This search looks through 11 crystals that contain germanium for a formation energy of −2.148 eV/atom, within 0.100 eV/atom. I ran PBEsol calculations in VASP for one candidate after another. I start from the volume per atom of the candidates, which earlier calculations have already determined. The values are listed below.

```
candidate              structure  volume per atom (Å³)
TaGe                   NiAs type                 16.47
HfSi2Ge2Sn3O16                C2                 10.05
GeSn3O8                     P2/m                 11.50
CdGeN2                      P3m1                 13.45
PdGeO2                    P4/mmm                 12.06
Nb3Co3SiGe2                  P-6                 13.57
Ge9Sn4C3                    P3m1                 20.94
Si10GeSn4C                    Cm                 21.78
Ta2GeSn                     P3m1                 21.96
CoNi2PtGe4                    Pm                 13.76
TiGeO3          cubic perovskite                 11.32
```

Earlier results for crystals that contain germanium show that those with a larger volume per atom mostly have a higher formation energy. I use this to guide the choice. I started with Si10GeSn4C and obtained 0.264 eV/atom. Since the value exceeds the target, I took TiGeO3, whose volume per atom is smaller at 11.32 Å³. The result was −2.099 eV/atom. This crystal is the one I was looking for.